Using biaxial strain in the (001) plane to adjust the mean nearest-neighbour distance of Zr3W3C5 (Cm)

The goal is a mean nearest-neighbour distance of 2.124 Å for Zr3W3C5 (Cm), with a tolerance of 0.001 Å. We vary the biaxial strain in the (001) plane and calculate each case with PBEsol in GPAW 26.7.0. The available settings are limited to -2, -1, 0, +1 and +2 %. Other settings cannot be computed.

A first calculation at 0 % gives 2.119 Å. Here the result is too low. Since stretching a crystal usually moves its atoms apart, we can tell where to look rather than guess. The next run uses +1 %, and it yields 2.122 Å. A linear estimate from the last two runs puts the target at about +1.7 %. The closest setting we can use is +2 %, and it gives 2.124 Å. At +2 % we obtain 2.124 Å, and the target is met. In total the search took three runs.